The question here is at which biaxial strain in the (001) plane the strain normal to the plane of Si13Ge3 (Pm) reaches −0.55 %, within 0.06 %, and we answer it with PBE calculations in GPAW. What we have to work with is a fixed set of settings, namely -1.5, -0.75, +0.75 and +1.5 %.

The first run is at −1.5 %, and it comes out at 0.63 %. What we have so far is too high. Physics helps here: a crystal that is stretched in a plane usually gets thinner across it. Following that, the next setting is +0.75 %, and it gives −0.28 %. The linear estimate from the last two runs is about +1.42 %. We take +1.5 %, as close as we can get, which gives −0.56 %. That result is within the tolerance, and the search ends.